Ge3N4 (P6_3/m): biaxial strain in the (0001) plane required for a given minimum direct gap

This report covers a search for the biaxial strain in the (0001) plane that gives Ge3N4 (P6_3/m) a minimum direct gap of 1.515 eV within 0.030 eV, based on PBE calculations in GPAW. Only -1, 0, +1 and +2 % are available as settings for the runs.

Starting at 0 %, the result is 1.746 eV. This is too high, and the direction is not yet known. A second run at -1 % gives 1.947 eV. By a linear estimate the target lies at about +1.1 %. The nearest setting, +1 %, is run next and gives 1.519 eV. The search ends here, since the result is close enough to the target. Total: three runs.

All runs from this section are given below in order of execution.

| strain (%) | minimum direct gap (eV) |
|---|---|
| 0 | 1.746 |
| -1 | 1.947 |
| 1 | 1.519 |